The target is a minimum direct gap of 2.3 eV for SiGe5N8 (R-3m), to within 0.1 eV. Runs with rSCAN in VASP at different values of the strain along [1-100] under uniaxial stress are used to locate it. These calculations start from structures that had previously been relaxed with r2SCAN. We were able to run the calculations at -3.6, -2.4, -1.2 and 0 %, and at no other settings.

The first run, at -2.4 %, gives 2.5 eV.

The first value is too high. A run at -3.6 % is needed to establish the direction, and it gives 2.3 eV. The search is therefore complete after two runs.